Screening crystals of space group P3_121 that contain oxygen by their band gap

The target is a band gap of 3.28 eV, with a tolerance of 0.20 eV. There are 12 crystals of space group P3_121 that contain oxygen to choose from. We calculate them one at a time, with PBEsol in VASP 6.6.1.

We already know the formation energy for every candidate from earlier calculations. Here they are.

```
candidate	formation energy (eV/atom)
SiO2	-2.88
AlBiO4	-1.54
InAsO4	-1.37
ZrO2	-3.19
TiO2	-3.04
InNO4	-0.67
HfO2	-3.28
FePO4	-1.87
InSbO4	-1.26
InPO4	-2.03
BPO4	-2.39
GaPO4	-2.21
```

Here is a useful pattern from earlier results. Among crystals of space group P3_121 that contain oxygen, the band gap is mostly smaller when the formation energy is higher. This guides the search. The search starts at BPO4. There the band gap is 7.06 eV. The value lies above the target. The next candidate should have a higher formation energy. InNO4 has −0.67 eV/atom, and it gives 1.66 eV. A linear estimate from the last two results places the target near a formation energy of −1.19 eV/atom. The closest remaining candidate is InSbO4, at −1.26 eV/atom, giving 1.68 eV. This result is too low. So we pick a crystal with a lower formation energy. We choose InPO4, whose formation energy is −2.03 eV/atom. It gives 3.15 eV. Here we have found the crystal we were looking for. No more candidates need checking.